The question here is simple: which share of In replaced by Al gives In4Sb3As (P-43m) a transverse speed of sound of 2.753 km/s, to within 0.030 km/s? We answer it step by step with PBEsol calculations in VASP 6.6.1. We are limited to a fixed set of settings here, namely 25, 50, 75 and 100 %, so no other values can be chosen.

We begin at 25 %, which gives 2.039 km/s.

Because the first run was already at an extreme setting and came out too low, only settings in the other direction remain. We therefore move to 50 %, which gives 2.272 km/s.

The direction was right and the step too small, so we try 75 % next. It gives 2.471 km/s.

The last step went the right way but not far enough, so we go further, to 100 %. This gives 2.738 km/s.

That falls within the tolerance, and the search is complete.